The strain along [11-20] under uniaxial stress is sought at which the maximum zone-centre phonon frequency without LO shift of NaLi2H3 (P-3m1) comes to 1004.5 cm⁻¹ (tolerance 1.0 cm⁻¹). Method: PBEsol in VASP. Runs can be made at -2, -1, 0, +1 and +2 % only.

The run at +2 % comes out at 993.3 cm⁻¹. With the extreme setting the value is too low, which leaves settings on one side only. +1 % comes next and gives 998.4 cm⁻¹. A linear estimate puts the target at about -0.2 %, so 0 % is next and gives 1004.2 cm⁻¹. This lies within the tolerance. Done after three runs.